Which of these 13 crystals of space group I4/m has a Young's modulus of 88.6 GPa, within 10.0 GPa? I calculated the Young's modulus with MACE-MPA-0 in MACE 0.3.16, one candidate at a time.

The mean nearest-neighbour distance of each candidate is already known from earlier calculations, and I list it in the table below.

```
candidate  mean nearest-neighbour distance (Å)
Fe4Ni                                   2.4705
Ag4TeSe5                                2.7483
Au4TeSe5                                2.7506
Ba2NbSnO6                               2.2506
NiRu4Si10                               2.3838
NiIr4Si10                               2.4090
Sr2TiOsS6                               2.5251
Al4Rh                                   2.7091
Mg4ZnO5                                 2.1174
ZnCd4O5                                 2.2488
YSc4N5                                  2.2342
Zr5CN4                                  2.2925
Cu4TeSe5                                2.5791
```

The choice follows a trend seen earlier among crystals of space group I4/m, where a larger mean nearest-neighbour distance mostly goes with a lower Young's modulus. I started with Fe4Ni, which gives 200.1 GPa. Since the result is above the target, I picked Al4Rh, with a larger mean nearest-neighbour distance of 2.7091 Å. Its result is 93.1 GPa. This is the crystal I was looking for, so the search ends here.